**Adjusting the mean nearest-neighbour distance of MgO (rock salt) by share of Mg replaced by Zn**

This section follows a search for the share of Mg replaced by Zn at which the mean nearest-neighbour distance of MgO (rock salt) equals 2.1381 Å within 0.0020 Å, using PBE in Quantum ESPRESSO 7.5. The calculations can only be run at the following settings: 0, 25, 50, 75 and 100 %.

A first calculation at 75 % yields 2.1563 Å.

That is too high, and a single run does not show which way to move, so a second run follows at 25 %. It gives 2.1380 Å.

This agrees with the target within the tolerance, which concludes the search.